**Adjusting the biaxial strain in the (0001) plane to reach a set volume per atom in LuAlO3 (R3m)**

The aim was to find the biaxial strain in the (0001) plane for which LuAlO3 (R3m) has a volume per atom of 11.34 Å³, to a tolerance of 0.02 Å³. Calculations were carried out with PBE in GPAW 26.7.0. Runs are available at -3, -2, -1 and 0 % and at no other settings.

The first run was performed at 0 % and gave 11.69 Å³.

The next setting, -1 %, was selected on physical grounds: the value so far was too high, and stretching a crystal usually gives it more volume. This run gave 11.57 Å³.

A linear estimate based on the last two runs places the target near -2.9 %. We therefore calculated at -3 %, the closest available setting, and obtained 11.33 Å³.

The result is within the tolerance, and no further runs were needed. In total the search took three runs.

The runs set out above are listed again below, in the order in which they were completed.

```
strain (%)  volume per atom (Å³)
0                          11.69
-1                         11.57
-3                         11.33
```